## Search over biaxial strain in the (0001) plane for a target c-axis lattice thermal conductivity at 300 K in MgCO3 (R-3c)

The aim here is to find the biaxial strain in the (0001) plane at which the c-axis lattice thermal conductivity at 300 K of MgCO3 (R-3c) reaches 14.72 W/(m K) within 0.30 W/(m K), using PET-OMat-S calculations in UPET. Runs are available at -0.75, 0, +0.75 and +1.5 % and at no other settings, which means the setting in question can only be one of these.

Starting at 0 %, the calculation gives 13.98 W/(m K). This is too low, and since one run alone does not show which way to go, a second run is made at +0.75 %, giving 12.66 W/(m K). From a straight line through the last two runs, the target should be reached at about -0.42 %. The next run is therefore made at -0.75 %, the nearest setting available, and gives 15.52 W/(m K). Here the search stops short of success: the target 14.72 W/(m K) lies between the results for -0.75 % and 0 %, with no setting in between, and neither result is within the tolerance. The closer one is 0 %, at 13.98 W/(m K), and linear interpolation suggests about -0.36 %.